For a set of 13 crystals of three elements, a candidate with a mean nearest-neighbour distance of 1.897 Å, within 0.030 Å, was sought. The calculations were performed with the unnamed plane-wave code and r2SCAN, one candidate at a time.

The candidates are listed below together with their known mean atomic mass.

| candidate | mean atomic mass (u) |
|---|---|
| CaMoO4 (I4_1/a) | 33.34 |
| WMo2C3 (P-6m2) | 68.63 |
| Ta3GaRu2 (P4/mmm) | 135.79 |
| Zn3SeS2 (P-3m1) | 56.54 |
| GaIn3P4 (I-43m) | 67.26 |
| Ta2Al9W (Fmmm) | 65.71 |
| Al2InSb3 (Cm) | 89.01 |
| Ni3TeO6 (R3) | 39.97 |
| KTaO3 (R3m) | 53.61 |
| CoNiSi4 (R-3m) | 38.33 |
| Ti6NO (P-31c) | 39.65 |
| Zr3NbSi4 (Pmmm) | 59.86 |
| GaHO2 (Pnma) | 25.68 |

For crystals of three elements, earlier results indicate that the mean nearest-neighbour distance is mostly larger when the mean atomic mass is higher. This relation was applied in selecting the candidates.

The calculation for GaIn3P4, chosen as the first candidate, yielded 2.527 Å.

The result lay above the target. Accordingly, a candidate with a lower mean atomic mass was selected, namely GaHO2 (25.68 u), which gave 1.399 Å.

According to a linear estimate, the target corresponded to a mean atomic mass of about 44.04 u. The next candidate was Ni3TeO6 (39.97 u), which gave 1.968 Å.

A straight line through the last two results put the target at a mean atomic mass of about 38.19 u. Of the candidates left, CoNiSi4 came nearest, at 38.33 u, and gave 2.290 Å.

Contrary to expectation, the value obtained for CoNiSi4 lies further from the target, showing that the mean atomic mass alone does not govern the outcome. The search was continued. A crystal with a lower mean atomic mass was required, since the result was too high. For CaMoO4, with 33.34 u, the calculation yielded 1.888 Å.

Agreement within the tolerance was thereby obtained, and the search among the crystals was ended after five runs.